For WMoO6 (single layer), the strain along the line at right angles to a shortest lattice vector under uniaxial stress giving a minimum direct gap of 3.28 eV within 0.05 eV is searched for, using HSE06@PBE as implemented in GPAW 26.7.0. The crystal structures had previously been relaxed with PBE. The settings considered here are restricted to -2, -1, 0, +1 and +2 %.

Starting at +1 %, the calculation gives 4.09 eV. Since the value is too high and the direction of change is not yet known, a second calculation is carried out at −1 %, yielding 3.56 eV. From a straight line through the two most recent results, the target is expected at about −2.1 %. The run is made at −2 %, the nearest available setting, and gives 3.27 eV. With this value, the target of 3.28 eV is met within the tolerance, so the search was ended after three runs.